Using PBE in VASP 6.6.1, I looked for the thickness of a film with (110) faces that brings the band gap of CdSe (zinc blende) to 1.9 eV, to within 0.1 eV. I should say that runs are possible at 4.4, 6.6, 8.8 and 11 Å and at nothing in between.

The first run, at 8.8 Å, gave 1.3 eV. This is below the target, but a single run doesn't show which way to move. A second run at 11 Å gave 1.2 eV.

This was the wrong direction. Trying 6.6 Å on the other side instead gave 1.5 eV. That is an improvement, but not yet enough, so the next setting was 4.4 Å, further in the same direction. It gave 1.9 eV. That meets the target within the tolerance, so there was no need to go further. In all, the search used four runs.